My question here is simple: what biaxial strain in the (10-10) plane brings the density of states near the Fermi level of Sc2In (P6_3/mmc) to 1.338 states/eV per atom, give or take 0.007 states/eV per atom? To find out, I ran WC calculations in SIESTA. The settings available to me were limited to -3.6, -2.4, -1.2 and 0 %.

My first run, at 0 %, gives 1.430 states/eV per atom. At the edge of the available range, the first setting gives a value above the target. The search is thus restricted to one side. Setting −2.4 % is tried next and yields 1.336 states/eV per atom. Since this is within the tolerance, there was no need for another run. Interpolated between the runs, the point of exactly 1.338 states/eV per atom comes at about −2.35 %.